The task is to pick out, from 8 crystals that contain gallium, a crystal whose formation energy is -2.1001 eV/atom within 0.0700 eV/atom. Each candidate is calculated in turn with LDA, using CP2K.

Here is the volume per atom of each candidate, as known from earlier calculations:

```json
[
  {"candidate": "GaInTe2 (P-6m2)", "volume per atom (Å³)": 31.85},
  {"candidate": "Al3GaIn2N6 (Cm)", "volume per atom (Å³)": 11.87},
  {"candidate": "Zn2GaPN4 (I-4)", "volume per atom (Å³)": 10.36},
  {"candidate": "ScGaCu2O4 (P-3m1)", "volume per atom (Å³)": 11.49},
  {"candidate": "Al3Ga2InN6 (Cm)", "volume per atom (Å³)": 11.30},
  {"candidate": "GaMoO4 (Cmmm)", "volume per atom (Å³)": 10.29},
  {"candidate": "AlGa3In2AsP5 (P1)", "volume per atom (Å³)": 21.75},
  {"candidate": "AlGa2InSb2As2 (Pm)", "volume per atom (Å³)": 26.34}
]
```

In earlier results for crystals that contain gallium, the ones with a larger volume per atom were mostly also the ones with a higher formation energy, and that guided the order of the search. Starting with Al3Ga2InN6, the result was -1.1474 eV/atom. The result lies above the target. The next candidate was GaMoO4, with a smaller volume per atom of 10.29 Å³, and it gave -2.1433 eV/atom. Since that is close enough to -2.1001 eV/atom, this crystal is the one the search was meant to find, and the search ends after two runs.